The aim was to find the thickness of a hydrogen-capped film with (110) faces at which the minimum direct gap of C (diamond) reached 2.403 eV, within 0.010 eV. This was answered with r2SCAN calculations in the unnamed plane-wave code. No runs were possible between or beyond the listed settings, which were 3.8, 8.8, 13.8 and 18.9 Å.

The run at 8.8 Å came first and gave 2.513 eV.

The value was too high. With only one run, the direction was unknown, so a second run followed at 18.9 Å, giving 2.368 eV.

Since the target fell between the runs at 8.8 Å and 18.9 Å, 13.8 Å was tried next and gave 2.405 eV.

This was within the tolerance, and the search ended after three runs.